The task is to identify which of 10 crystals that contain tungsten has a formation energy of 0.4016 eV/atom, within 0.0700 eV/atom. The formation energy is calculated with PBE in VASP, one candidate at a time. The following table gives the known mean atomic mass for every candidate.

| candidate | mean atomic mass (u) |
|---|---|
| Re2WMoO12 (P4mm) | 53 |
| TaWSb2 (P-6m2) | 152 |
| ZrAg2WS6 (R3) | 68 |
| Al5W (P6_322) | 53 |
| WMoO4 (P-42_1m) | 57 |
| TaW (I4_1/amd) | 182 |
| WN (wurtzite) | 99 |
| HfWH2O6 (R-3) | 46 |
| TiWGe2 (Pmm2) | 94 |
| HfTiW2O8 (Pmmm) | 60 |

For crystals that contain tungsten, earlier results indicate that the formation energy is mostly higher where the mean atomic mass is higher. This trend is used to choose the next candidate.

1. For Re2WMoO12, the first candidate, the formation energy comes out as -1.8107 eV/atom.
2. As the result falls short of the target, the next candidate should have a higher mean atomic mass. TaWSb2, at 152 u, is chosen and yields 0.4084 eV/atom.

The search among the crystals is therefore complete, with this crystal meeting the target of 0.4016 eV/atom.